We are looking for a crystal among 12 crystals of space group Amm2 whose mean nearest-neighbour distance is 2.38 Å, give or take 0.02 Å. Each candidate is calculated separately with PBE in CP2K 2026.2. Before starting, here is the mean atomic mass of every candidate, taken as known.

```
candidate,mean atomic mass (u)
Sr2Zr2Sb3Cl3,83
CaTi2PbO6,44
BaTi2PbO6,54
Ba2TiSnO6,54
Ca2Ir2S5O,64
Pd5PtSi3,90
SrTi2PbO6,49
Si3Ge2PbC2,58
Si2Sn3C3,56
Nb3CN2,53
HfRh3Ir3As4,124
Nb3Ru2C2N3,55
```

Among crystals of space group Amm2, a higher mean atomic mass mostly goes with a larger mean nearest-neighbour distance, according to earlier results. That helps us decide which candidate to try.

For Nb3Ru2C2N3, the first crystal we try, the result is 2.20 Å. To bring the result up, we choose Ca2Ir2S5O, whose mean atomic mass of 64 u is higher. Its result is 2.35 Å. We are below the target. The next crystal, Sr2Zr2Sb3Cl3, has a higher mean atomic mass (83 u) and gives 2.86 Å. After three runs, the search ends without a match. Going by the results so far and the rule we used to choose candidates, the crystal we want should have a mean atomic mass between 64 u and 83 u, but none of the untried candidates falls in that range. The closest result was the one for Ca2Ir2S5O, at 2.35 Å.